Screening crystals of space group C2/m that contain bromine for a target band gap

We search 9 crystals of space group C2/m that contain bromine for one with a band gap of 1.018 eV. A deviation of up to 0.090 eV is accepted. Each candidate is calculated in turn with r2SCAN+D3(BJ) in VASP 6.6.1.

Earlier calculations give the volume per atom of each candidate. The table lists them.

```
candidate  volume per atom (Å³)
BiBr3                    35.690
IrBr3                    26.378
BiBr                     35.005
NbBr4                    28.852
InBr3                    31.292
SiBr3                    33.537
CuBr2                    24.596
InCuBr4                  26.726
TeBr                     33.187
```

Earlier results for crystals of space group C2/m that contain bromine show a pattern. Those with a larger volume per atom mostly have a larger band gap. This guides our choice among them.

We start with InCuBr4. The calculation gives 0.708 eV. This is below the target. A larger volume per atom should help. NbBr4 has a volume per atom of 28.852 Å³, and its result is 1.066 eV. This value is close enough to 1.018 eV. The search is complete after two runs.